We seek the pressure at which the Fermi velocity of MgRuP2 (R3m) equals 3.507 ×10⁵ m/s to within 0.008 ×10⁵ m/s. The calculations use PBE as implemented in VASP. Runs are limited to 0, 1, 2, 3 and 4 GPa, and no intermediate settings are available.

A first calculation is made at 2 GPa and gives 3.434 ×10⁵ m/s. Because this is below the target and one run cannot show the trend, a second run at 4 GPa is needed. It yields 3.509 ×10⁵ m/s. The target value is thus reached within the tolerance, and the search ends at this point.